From 12 crystals that contain hafnium, a crystal is to be identified whose effective hole mass is 0.58 mₑ, within 0.04 mₑ. The effective hole mass is obtained one candidate at a time from r2SCAN calculations in the unnamed code.

Earlier calculations give the following values of band gap for the candidates.

```
candidate,band gap (eV)
ZrHf5Ni3Pt3Ge6 (Pmm2),0.5
HfTiS4 (P-4m2),0.5
Hf3SnO8 (Amm2),3.7
ZrHfO4 (P4/mmm),3.8
HfCu2Se3 (C2/m),0.7
Ba2HfSe4 (I4/mmm),0.8
HfGeO4 (P2_1/c),3.3
CsLaHf2O6 (Amm2),3.9
HfSnS4 (I-4),1.9
HfSnO3 (cubic perovskite),2.1
Sr2HfSnO6 (Fm-3m),4.9
HfPbO3 (P4/mbm),2.6
```

Since earlier results for crystals that contain hafnium show that a larger band gap mostly accompanies a larger effective hole mass, this relation serves as a guide in choosing among the candidates.

1. The search begins with HfTiS4. Its effective hole mass is calculated to be 0.34 mₑ.
2. The result lies below the target. The next choice is therefore Ba2HfSe4, whose band gap of 0.8 eV is larger. Its result is 0.77 mₑ.
3. The last two results, joined by a straight line, point to a band gap of about 0.7 eV. The nearest candidate left is HfCu2Se3 (0.7 eV), which gives 0.51 mₑ.

The search therefore ends without a match. On the evidence of the results so far and the rule that guided the search, the wanted crystal should have a band gap between 0.7 eV and 0.8 eV, yet none of the untried candidates falls within that interval. The closest value obtained was that of HfCu2Se3, at 0.51 mₑ.